Our aim is to find the strain along [11-20] under uniaxial stress at which AlN (wurtzite) has a minimum direct gap of 3.94 eV, within 0.01 eV. To this end we carry out a series of PBE calculations in GPAW 26.7.0. We should keep in mind that runs are possible only at -1.5, -0.75, 0, +0.75 and +1.5 %.

The search opens with a run at 0 %, which gives 3.99 eV.

The value is above the target, but from one run alone we cannot tell in which direction to go. A second run at +0.75 % gives 3.94 eV. The result therefore lies close enough to the target of 3.94 eV, and we stop after two runs.